At what pressure does the mean nearest-neighbour distance of KBiO2 (R-3m) come to 2.4946 Å? A result within 0.0050 Å is accepted, and each run is made with PBEsol in CP2K 2026.2. Calculations can be carried out at the following settings only: 0, 5, 10 and 15 GPa.

At 0 GPa, the calculation yields 2.5336 Å. It is known that pressure usually brings the atoms closer together. With the current value too high, the setting is therefore moved to 5 GPa, and 2.4917 Å is obtained. The target of 2.4946 Å is thus met within the tolerance, and the search is complete after two runs.